We search 15 crystals that contain niobium for a crystal with a formation energy of −1.86 eV/atom, accepting deviations up to 0.07 eV/atom. Each candidate is calculated separately with SevenNet-l3i5 in SevenNet.

The starting point is the mean nearest-neighbour distance of the candidates, taken from earlier calculations and given in the following table.

```
candidate   structure  mean nearest-neighbour distance (Å)
TaNbN2          P-3m1                                 2.24
HfNbN2          P-6m2                                 2.25
NbSeF2         P4/mmm                                 2.18
TaNb3O8          P2/m                                 1.99
HfTiNb3Ru5         Pm                                 2.69
K4NbVAg2S8       F222                                 2.56
Nb2AsP             Pc                                 2.57
HfNbAlC         P-6m2                                 2.40
NbAlO2           R-3m                                 2.07
Nb3AlPtW3          R3                                 2.62
TiTa2Nb2N5       C2/m                                 2.14
TaNbC2          P-3m1                                 2.28
NbAl2        fluorite                                 2.73
NbSF2          P4/mmm                                 2.15
NbIr2MoSi2     Pmc2_1                                 2.47
```

Among crystals that contain niobium, a larger mean nearest-neighbour distance has in earlier results mostly gone together with a higher formation energy. The search uses this to decide which candidate to try.

The search starts with TaNb3O8, whose formation energy is calculated to be −2.46 eV/atom. This is too low, so the next candidate should have a larger mean nearest-neighbour distance. We choose NbSeF2, whose mean nearest-neighbour distance is 2.18 Å, and obtain −1.90 eV/atom. That agrees with the target of −1.86 eV/atom closely enough, so this is the crystal in question, and the search stops.